A search over biaxial strain in the (001) plane for a target density in Al2Pt (antifluorite)

The question is at which biaxial strain in the (001) plane the density of Al2Pt (antifluorite) reaches 7.92 g/cm³, within 0.01 g/cm³. We answer it with PBEsol calculations in CP2K 2026.2. Keep in mind that calculations are possible at -2, -1, 0, +1 and +2 % and at no other settings.

We start at +2 % and obtain 7.86 g/cm³.

Known from physics: stretching a crystal usually lowers its density. With the current value too low, the search moves to 0 % and obtains 7.99 g/cm³.

A straight line through the two latest points gives about +1.1 %. We run the nearest available setting, +1 %, and get 7.92 g/cm³.

Since this value is within the tolerance, we stop here, after three runs.

For reference, all runs are collected in the following table in the order they were carried out.

\begin{tabular}{lr}
\hline
strain (\%) & density (g/cm³) \\
\hline
2 & 7.86 \\
0 & 7.99 \\
1 & 7.92 \\
\hline
\end{tabular}